Looking for a target maximum zone-centre phonon frequency without LO shift among crystals that contain zinc

Goal: among 10 crystals that contain zinc, find one whose maximum zone-centre phonon frequency without LO shift is 2035.0 cm⁻¹, allowing 10.0 cm⁻¹ either way. We run PET-MAD-S 1.6 in UPET for one candidate at a time.

For each candidate the mean atomic mass is already available:

| candidate | structure | mean atomic mass (u) |
|---|---|---|
| ZnAlInTe2S2 | C2 | 75.21 |
| SrZnSi3 | I4mm | 47.45 |
| MgZnSe2 | P6_3mc | 61.91 |
| ZnCdSi2As4 | I-4 | 66.71 |
| ZnAg2GeH8 | P3m1 | 30.15 |
| ZnHg2Te3 | I-4m2 | 141.56 |
| Zn3Te2Se | Imm2 | 88.39 |
| Mg2ZnHgTe4 | R3m | 103.12 |
| Zn2Hg3Te4Se | Imm2 | 132.19 |
| Zn3Sn2Te5 | C2/m | 107.16 |

Earlier results for crystals that contain zinc show that those with a higher mean atomic mass mostly have a lower maximum zone-centre phonon frequency without LO shift. We use that to pick the next candidate.

1. The first candidate, MgZnSe2, gives 334.7 cm⁻¹.
2. That is too low, so we pick a crystal with a lower mean atomic mass next: ZnAg2GeH8, whose mean atomic mass is 30.15 u. It gives 2029.8 cm⁻¹.

This one is close enough to 2035.0 cm⁻¹: ZnAg2GeH8 gives 2029.8 cm⁻¹. That makes two runs altogether.